I want the band gap of BN (R3m) to come to 4.55 eV, within 0.01 eV, and I search for the biaxial strain in the (0001) plane that achieves this with r2SCAN+rVV10 calculations in VASP 6.6.1. You can choose among -1, 0, +1 and +2 %, since these are the settings at which runs can be done.

I begin with 0 %, which yields 4.61 eV.

The value is above the target. With a single run I cannot tell the direction, so I try -1 % next and get 4.67 eV.

A straight line through the last two runs reaches the target at about +1.0 %. The nearest setting available is +1 %, and it gives 4.55 eV.

That is close enough to 4.55 eV, and the search ends.